Matching a target density of states near the Fermi level within a set of films that contain tin

The task: find, among 13 films that contain tin, one with a density of states near the Fermi level of 0.53 states/eV per atom, to within 0.01 states/eV per atom. Each candidate is calculated separately with PBE in Quantum ESPRESSO 7.5.

The table lists the mean nearest-neighbour distance for each candidate. These values come from earlier calculations.

```
candidate         crystal structure                     film  mean nearest-neighbour distance (Å)
Cu4SnSb(001)                      –  12 Å, Sn at the surface                               2.6145
SnGeSiC(11-20)                  R3m                    5.7 Å                               2.0621
HfSn2(0001)                  P6_222                   10.3 Å                               2.9545
CuAuSn2(001)                   Pnnm                    8.7 Å                               2.7074
SnP(001)                  rock salt                   11.2 Å                               2.7122
CuAgSn(001)                  I4/mmm                   19.2 Å                               2.7492
PdPtSn8(100)                   C222                    9.8 Å                               2.7309
In4Au3Sn8(001)                    –  10 Å, In at the surface                               2.7928
YAuSn(10-10)                 P6_3mc                    4.1 Å                               2.8350
Sn2Pb3(0001)                      –  15 Å, Sn at the surface                               3.3885
AuSn4(001)                     Ccce                   13.1 Å                               2.8362
Si3Sn3S2O10(010)                  –   10 Å, S at the surface                               1.9076
Ge2Sn3(110)                       –  10 Å, Ge at the surface                               2.8744
```

Among films that contain tin, earlier results link mean nearest-neighbour distance and density of states near the Fermi level: those with a larger mean nearest-neighbour distance mostly have a higher density of states near the Fermi level. This helps us pick. For PdPtSn8(100), the first candidate, the density of states near the Fermi level is 0.41 states/eV per atom. Below the target. Next candidate: Ge2Sn3(110), with a larger mean nearest-neighbour distance of 2.8744 Å. Result: 0.63 states/eV per atom. A straight line through the last two results reaches the target at a mean nearest-neighbour distance near 2.8092 Å. The closest candidate still left is In4Au3Sn8(001) (2.7928 Å), which gives 0.44 states/eV per atom. The result is below the target. Next: a crystal with a larger mean nearest-neighbour distance, namely AuSn4(001) (2.8362 Å). Result: 0.53 states/eV per atom. This is the crystal we wanted. It took four runs.